**Solution: tuning the effective hole mass of PtTeSe (single layer) through the share of Se replaced by S**

Problem: at which share of Se replaced by S does the effective hole mass of PtTeSe (single layer) reach 0.87 mₑ, within 0.03 mₑ? I answer this with GLLB-SC calculations in GPAW. All structures were first relaxed with r2SCAN, and I used them as they were. Only the following settings can be computed: 0, 25, 50, 75 and 100 %.

A first run at 100 % yields 1.32 mₑ. Starting from the extreme setting gave a value that is too high, so I move inward to 75 %. The result is 1.02 mₑ.

Still not far enough. I move on to 50 % and obtain 0.86 mₑ. With this I have met the target of 0.87 mₑ after three runs. For exactly 0.87 mₑ, interpolation between my runs gives about 51.6 %.